The question here is at which biaxial strain in the (0001) plane the in-plane stress of PdGeO2 (R-3m) reaches -2.3 GPa, within 0.4 GPa. We answer it with PBEsol calculations in VASP. Keep in mind that calculations can be run only at -2.4, -1.2, +1.2 and +2.4 %, so the answer has to be one of these settings.

Our starting point is -2.4 %, which gives -4.1 GPa. The result so far is too low, and more stretching needs more tensile stress. On that basis the search continues with -1.2 %, which returns -2.3 GPa. That is close enough to the target of -2.3 GPa, and the search stops after two runs.